**Tuning the maximum atomic spin moment of FeNiB2 (Amm2) by strain along [010] under uniaxial stress**

Target: maximum atomic spin moment of FeNiB2 (Amm2) equal to 0.86 μB ± 0.02 μB, varying the strain along [010] under uniaxial stress. Method: PBEsol, run in FLEUR MaX-R8.1. The set of permitted settings is restricted to -2, -1, 0, +1 and +2 %.

Run 1: at 0 %, result 0.93 μB.
The value exceeds the target, and the direction of the dependence is not yet known. A second run at −1 % gives 0.85 μB.
At −1 %, with 0.85 μB, the target of 0.86 μB is met after two runs.
Exact 0.86 μB: about −0.88 %, by interpolation between runs.